The question addressed here is what strain along [001] under uniaxial stress gives Au (fcc) a transverse strain of -0.719 %, within 0.080 %. It is answered by a sequence of PBEsol calculations in VASP 6.6.1. Calculations are available only at the following settings: -1.6, -0.8, +0.8 and +1.6 %.

The first run, at +0.8 %, gives -0.369 %. So far the result is too high. It is known that a crystal that is stretched in one direction usually shrinks across it. The search therefore moves to +1.6 %, which yields -0.731 %. With this result inside the tolerance, the search is complete after two runs. By interpolation between the results, the setting for exactly -0.719 % is estimated at about +1.573 %.